Finding the biaxial strain in its plane that gives SnSe2 (single layer) the minimum direct gap we want

This example shows how to search for the biaxial strain in its plane that brings the minimum direct gap of SnSe2 (single layer) to 1.923 eV, within 0.005 eV. Each run is a GLLB-SC calculation in GPAW. The crystal structures used here had already been relaxed with PBE, which is a different method. Only the following settings are available for the runs: -1.2, 0, +1.2 and +2.4 %.

The first run, at +1.2 %, gives 1.886 eV.

That is too low, and a single run cannot tell us which way to go, so we make a second run at -1.2 %. It gives 1.815 eV.

If we draw a straight line through the last two results, it meets the target at roughly +2.5 %. We therefore run at +2.4 %, the closest available setting, and get 1.923 eV.

This is within the tolerance, so the search ends here.